# Finding a suitable minimum direct gap among crystals of two elements

The question addressed here is which of 9 crystals of two elements reaches a minimum direct gap of 5.81 eV, allowing a deviation of 0.20 eV. Candidates were calculated singly with optB88-vdW in VASP 6.6.1. The geometries were taken from an earlier relaxation performed with PBEsol. For every candidate, the mean atomic mass is known beforehand and given below.

```
candidate    structure  mean atomic mass (u)
Si5Ge7              Cm                    54
SiO2            P6_222                    20
SiC        zinc blende                    20
MoSn2           P6_222                   111
FeSi             P2_13                    42
In2Te5            I4/m                   124
ZrO2              Pnma                    41
Sn3N4           P6_3/m                    59
SiGe7            P-43m                    67
```

Within crystals of two elements, the mean atomic mass and the minimum direct gap have mostly moved in opposite directions in earlier results, those with a higher mean atomic mass having a smaller minimum direct gap. The next candidate is chosen accordingly. For MoSn2, the first candidate, the calculated minimum direct gap is 0.34 eV. The next candidate is SiO2, selected for its lower mean atomic mass of 20 u, since the previous value was too low. Its result is 5.71 eV. This crystal meets the target within the tolerance and is the one sought.